The question is which of 14 crystals of four elements has a minimum direct gap of 2.383 eV, within 0.080 eV. The minimum direct gap is calculated with PBEsol in VASP, for one candidate at a time. The following table collects known values. It lists the formation energy of each candidate, as found in earlier calculations.

```
candidate             formation energy (eV/atom)
BeCd3Se2S2 (Cmm2)                         −0.633
Al4InBN6 (Cm)                             −1.039
Hg2PbTe2Se (Imm2)                         −0.139
BaCaFeH6 (F-43m)                          −0.515
MgSiAsP (I2_12_12_1)                      −0.346
SrZnAsI (Pmm2)                            −0.713
YGa2InN4 (R3m)                            −0.426
ScAl2InO6 (Imm2)                          −2.820
Sr2NiPtO6 (P-3m1)                         −1.680
NaSr2ClO6 (Fm-3m)                         −1.418
B3SbAsP (Imm2)                             0.064
Hf3Si6Ge3N16 (P1)                         −1.002
NaLaSn2O6 (Amm2)                          −2.189
SnPb4TeS4 (R3m)                           −0.488
```

For crystals of four elements, a higher formation energy mostly goes with a smaller minimum direct gap. The search uses this as a guide. The first candidate is NaLaSn2O6. Its minimum direct gap comes out as 2.180 eV. The result is too low. The next candidate is ScAl2InO6, with a lower formation energy of −2.820 eV/atom. It gives 2.401 eV. The value is close enough to 2.383 eV. This crystal is therefore the answer.